I want to find the biaxial strain in the (001) plane at which SnO2 (rutile) has a minimum optical phonon frequency of 112.1 cm⁻¹, within 1.0 cm⁻¹. For this I use PBEsol in VASP. I can only run the calculation at 0, +1, +2 and +3 %, so I will restrict the search to these settings.

At 0 % I obtain 103.2 cm⁻¹. Since the first run sat at the edge of the range and fell short, I can only move in one direction. I take +1 % and obtain 112.6 cm⁻¹. That is within the tolerance, so I stop here. Interpolated between the runs, the setting for exactly 112.1 cm⁻¹ comes to about +0.95 %.